The task is to bring the band gap of RbTlO (P4/nmm) to 0.82 eV, within 0.04 eV, by changing the thickness of a film with (100) faces. Each run is a PBEsol calculation in GPAW. We can only run the calculation at 5.1, 7.6, 10.2 and 12.7 Å. No other settings are available.

At 10.2 Å, the first run gives 0.67 eV. Too low. With only one point, the direction is unclear. A run at 7.6 Å gives 0.80 eV. This meets the target. The search is over after two runs.